For Ta3NbO10 (Pm), the aim was to find the pressure at which the lattice parameter a came to 3.804 Å, to within 0.003 Å. This was done by calculations with PBEsol, using the unnamed plane-wave code. Calculations could be performed at 0, 5, 10, 15 and 20 GPa, and at these settings alone.

Starting at 15 GPa, the calculation gave 3.811 Å.

The value obtained so far was too high. Since pressure usually shortens the lattice parameters, the next run used 20 GPa, which gave 3.794 Å.

The search ended without success. Between the neighbouring settings 15 GPa and 20 GPa the result crossed the target of 3.804 Å, but both values lay outside the tolerance. The nearer of the two was 15 GPa, at 3.811 Å, and a straight line between them gave about 17.1 GPa for the target.